**Tuning the volume per atom of Al5CoCu (Cm) through the strain along [010] under uniaxial stress**

At what strain along [010] under uniaxial stress does the volume per atom of Al5CoCu (Cm) come to 14.31 Å³, within a tolerance of 0.01 Å³? This is settled by calculations at the MACE-MPA-0 level in MACE 0.3.16. Calculations are, however, available only at -1.2, 0, +1.2 and +2.4 %, so the answer must be drawn from these settings alone.

The calculation at +2.4 % returns 14.36 Å³. It is known that stretching a crystal usually gives it more volume. As the result obtained so far is too high, the search moves accordingly to +1.2 %, where the value is 14.33 Å³. On a linear estimate, the target should be met at approximately +0.4 %. The closest setting on offer is 0 %, and there the result is 14.28 Å³. Although the target of 14.31 Å³ is bracketed by the results for 0 % and +1.2 %, two neighbouring settings, it is not matched within the tolerance by either. The best available is +1.2 %, at 14.33 Å³. A linear estimate places the target at about +0.7 %.